# The longitudinal speed of sound of Nb (bcc) as a function of pressure

At which pressure does the longitudinal speed of sound of Nb (bcc) come to 4.70 km/s, within 0.01 km/s? I answered this with PET-OMAD-S calculations in UPET 0.3.1. The available settings are 0, 1.5, 3 and 6 GPa. No runs are possible between or beyond these values.

My first run was at 0 GPa. It gave 4.49 km/s. Starting from the extreme setting gave a result below the target, so there was only one direction left to go. I moved to 1.5 GPa, and the result was 4.54 km/s. A linear estimate from the last two runs points to about 6.3 GPa. I used 6 GPa, the closest available setting, and it gave 4.70 km/s. Since this lies within the tolerance, no further runs were needed. The search took three runs in total.

Here is the complete list of runs, in the sequence in which I made them:

```
pressure (GPa),longitudinal speed of sound (km/s)
0,4.49
1.5,4.54
6,4.70
```